## Adjusting the pressure until NiSe (NiAs type) has the required density

Goal: find the pressure at which NiSe (NiAs type) has a density of 8.037 g/cm³ (±0.020 g/cm³). All runs used SCAN in GPAW. Runs are only available at 0, 2.5, 5 and 7.5 GPa.

A first run at 5 GPa gives 7.894 g/cm³.

The value is too low, and since pressure raises the density, the next run uses 7.5 GPa. It gives 8.023 g/cm³. That is within the tolerance, so the search stops here.